The question: at which biaxial strain in the (0001) plane does the density of SiC (P6_3mc) reach 3.128 g/cm³, within 0.007 g/cm³? We answer it with PET-OMAD-S calculations in UPET. The available settings are -0.8, 0, +0.8 and +1.6 %. No other values can be run.

At 0 %, the first run gives 3.216 g/cm³. We try +0.8 % next, because the value is too high and stretching a crystal usually lowers its density. The run gives 3.171 g/cm³. Draw a straight line through the last two points. It hits the target near +1.56 %. The next run is at +1.6 % and gives 3.126 g/cm³. This is within the tolerance. The search ends after three runs.

For reference, the full list of runs follows. They are in the order they were done.

```
strain (%),density (g/cm³)
0,3.216
0.8,3.171
1.6,3.126
```